Among 13 crystals that contain gallium, one with a shear modulus within 3.00 GPa of 108.02 GPa is sought. Calculations with PBEsol in the unnamed code are run for one candidate at a time.

For each candidate, the formation energy is already known from earlier calculations:

| candidate | structure | formation energy (eV/atom) |
|---|---|---|
| Ga2AgAsSe2 | I-4m2 | −0.36 |
| GdGaO3 | R3c | −2.73 |
| GaCd2AgSeS3 | Cm | −0.56 |
| Sc2AlGa4InO12 | P1 | −2.39 |
| Ga2CuPS2 | I-4m2 | −0.53 |
| ScAl2GaO6 | R3 | −2.89 |
| Ba3Ga2O6 | I4/mmm | −2.40 |
| Al2Ga3InAs4N2 | Cm | −0.36 |
| LuGaIn2O6 | P-6m2 | −2.11 |
| Al4GaIr5 | P4/mmm | −0.82 |
| AlGa2In2Sb5 | I-4m2 | −0.09 |
| GaCuSeS | Cc | −0.54 |
| AlGa3Sb3P | R3m | −0.16 |

For crystals that contain gallium, earlier results suggest that the shear modulus is mostly lower where the formation energy is higher. Candidates are chosen with this in mind.

The first candidate is Sc2AlGa4InO12, and its shear modulus comes out as 54.86 GPa. That is too low, so a crystal with a lower formation energy comes next: ScAl2GaO6, with −2.89 eV/atom. It gives 106.55 GPa. This is the crystal that was looked for, so the search ends here.